### The share of O replaced by S that brings LiO (P6_3/mmc) to a chosen mean nearest-neighbour distance

Which share of O replaced by S puts the mean nearest-neighbour distance of LiO (P6_3/mmc) at 1.7906 Å, allowing 0.0300 Å either way? Runs with PBE in VASP 6.6.1 provide the answer. Runs were possible at a fixed set of values, namely 0, 25, 50, 75 and 100 %.

At 75 %, the first calculation yields 2.2094 Å. That is too high. A single run does not show which way to go, so a second run follows at 25 %. It gives 1.9208 Å. Drawing a straight line through the last two results points to about 2 %. The closest setting we can use is 0 %. It gives 1.8084 Å. The value falls within the tolerance. With three runs, the search is complete.